**A beginner's guide to choosing among crystals that contain titanium by mean nearest-neighbour distance**

Using PBE+D3(BJ) in VASP, we calculate the mean nearest-neighbour distance of one candidate at a time, looking among 12 crystals that contain titanium for one that gives 2.7954 Å within 0.0200 Å.

Before starting, it helps to list what we already know: the mean atomic mass of every candidate.

| candidate | structure | mean atomic mass (u) |
|---|---|---|
| ZrTiSeS3 | P3m1 | 52 |
| TiSnSe3S | Cm | 73 |
| TiSn4S10 | P-3m1 | 56 |
| TiWMo2Te2Se6 | Cm | 96 |
| Ti4TeS7 | Pm | 45 |
| TiSnPbC | Pmm2 | 96 |
| TiSnSe2S2 | P2/m | 65 |
| TiWTe2S2 | P-6m2 | 92 |
| ZrTi2SnTe8 | C2/m | 111 |
| ZrTiTe4 | C2/m | 108 |
| Hf3Ti2Te4Se6 | P3m1 | 108 |
| TiHgCl2O2 | Pmm2 | 59 |

A useful pattern from earlier results: among crystals that contain titanium, a higher mean atomic mass mostly comes with a larger mean nearest-neighbour distance. We will use this as a guide.

1. To begin, we take TiSn4S10, which gives 2.5482 Å.
2. We are below the target, so we go to TiWTe2S2, whose mean atomic mass of 92 u is higher. This gives 2.6004 Å.
3. Too low. The next candidate should have a higher mean atomic mass, so we take ZrTi2SnTe8, at 111 u, and get 2.7951 Å.

This is within the tolerance of the target, so this crystal is the one we were looking for.